To find where the uniaxial stress of Pd2GeBi (Cm) equals -0.54 GPa within 0.06 GPa, we vary the strain along [100] under uniaxial stress and calculate each setting with PBE in Quantum ESPRESSO. We compute this quantity only at -1, -0.5, +0.5 and +1 %.

The first run, at +0.5 %, gives 0.29 GPa. With the current value too high, we turn to -0.5 %, because more stretching needs more tensile stress. This run yields -0.29 GPa.

From a linear estimate, the target lies at about -0.93 %. The nearest setting we can use is -1 %, and it yields -0.57 GPa. This run satisfies the tolerance and completes the search.